# On the choice of biaxial strain in the (11-20) plane for a given volume per atom of Li2NbBiO6 (R-3)

This search seeks the biaxial strain in the (11-20) plane for which Li2NbBiO6 (R-3) has a volume per atom of 10.897 Å³, with a tolerance of 0.020 Å³. Each run is a PBEsol calculation performed in the unnamed code. Calculations are available only at the following settings: -3, -2, -1 and 0 %.

A first calculation is made at 0 % and returns 11.203 Å³. The result up to this point is too high. Given that stretching a crystal usually gives it more volume, the setting -2 % is examined next. It gives 10.906 Å³. This value satisfies the tolerance, and the search therefore ends.